### On the pressure required for a target lattice parameter c in Zr3HfN4 (P-3m1)

At which pressure the lattice parameter c of Zr3HfN4 (P-3m1) reaches 21.751 Å, within 0.010 Å, is determined below by a series of MACE-MPA-0 calculations in MACE. The available runs are restricted to the settings 0, 4, 8 and 12 GPa.

A first calculation at 0 GPa gives 21.950 Å.

As the current value is too high and pressure usually shortens the lattice parameters, the search moves to 4 GPa. The result there is 21.844 Å.

The last two results, joined by a straight line, reach the target at roughly 7.5 GPa. At 8 GPa, the nearest available setting, the result is 21.748 Å.

This lies within the tolerance, and the search is complete after three runs.